A search over pressure for a chosen density of YNi2Si2 (I4/mmm)

For YNi2Si2 (I4/mmm), the question was at which pressure its density would equal 6.073 g/cm³, to within 0.010 g/cm³. Runs with PBEsol in VASP were made to answer it. Runs were possible at 0, 2, 4, 6 and 8 GPa and at no intermediate or further settings.

The search began at 8 GPa, which gave 6.286 g/cm³. The value so far was too high. Since pressure raises the density, the next run used 6 GPa, which gave 6.215 g/cm³.

Drawing a straight line through the last two results placed the target near 2.0 GPa. The closest setting available was 2 GPa, and it gave 6.066 g/cm³. This was within the tolerance, and the search ended there.

For reference, the runs were gathered in the following table in chronological order.

```
pressure (GPa),density (g/cm³)
8,6.286
6,6.215
2,6.066
```